Which of 11 crystals that contain lead has a formation energy of -0.34 eV/atom, within 0.06 eV/atom? The formation energy is calculated for one candidate at a time with PET-OMat-S+D3(BJ) in UPET 0.3.1. Values of the mean nearest-neighbour distance from earlier calculations are given for each candidate in the table below.

```
candidate            mean nearest-neighbour distance (Å)
Cu2GePbSe4 (I-4)                                  2.4825
TiPbI3Cl3 (P3)                                    2.5929
ZnPbTe2 (P6_3mc)                                  2.7575
CsRbPb2Cl6 (Pmn2_1)                               2.9546
ZnPbNCl (P3m1)                                    2.1268
MgPbP2 (I-42d)                                    2.5465
BaPb2P2 (P-3m1)                                   2.8611
MgCdPb2P4 (I-4)                                   2.5503
Cd5PbTeS5 (Cm)                                    2.5764
CsNaPb2I6 (P4/mmm)                                3.4136
Mg2PbIBr5 (Pm)                                    2.8228
```

Earlier results for crystals that contain lead show that those with a larger mean nearest-neighbour distance mostly have a lower formation energy. This guides the choice of candidate. TiPbI3Cl3 is taken first. Its formation energy is -1.33 eV/atom. The result falls short of the target. The next candidate is therefore ZnPbNCl, whose mean nearest-neighbour distance is smaller at 2.1268 Å, and it yields -0.29 eV/atom. The result falls within the tolerance of the target, so this is the crystal being sought.